Among 14 crystals that contain zirconium, one with a density of states near the Fermi level of 0.67 states/eV per atom (within 0.03 states/eV per atom) is sought. Candidates are calculated one after the other with r2SCAN in GPAW 26.7.0.

From earlier calculations, volume per atom is available for every candidate and is given in the table below.

```
candidate   structure  volume per atom (Å³)
ZrAl           P4/mmm                  19.2
ZrTiNbN3         Imm2                  10.8
ZrMoSiC           R3m                  14.5
Zr2Al          I4/mcm                  21.0
Zr2Au          I4/mmm                  21.1
ZrNbN2           R-3m                  11.3
ZrAl3          I4/mmm                  17.2
ZrHfSiN3         P3m1                  10.5
K2ZrMoO6       P4/mmm                  13.2
ZrNbWC3          P3m1                  11.4
ZrTa2NbN4        Cmmm                  11.0
ZrTi2TaSi4       Pmmm                  15.7
Zr2Ni          I4/mcm                  18.3
ZrNi             Cmcm                  16.5
```

Since earlier results for crystals that contain zirconium show that a higher density of states near the Fermi level is mostly found together with a larger volume per atom, the candidates were chosen accordingly.

The search begins with ZrMoSiC. Its density of states near the Fermi level comes out as 0.31 states/eV per atom. Too low a value is obtained, so the search moves to a larger volume per atom. ZrAl, at 19.2 Å³, gives 0.68 states/eV per atom. This crystal meets the tolerance and is the one that was looked for.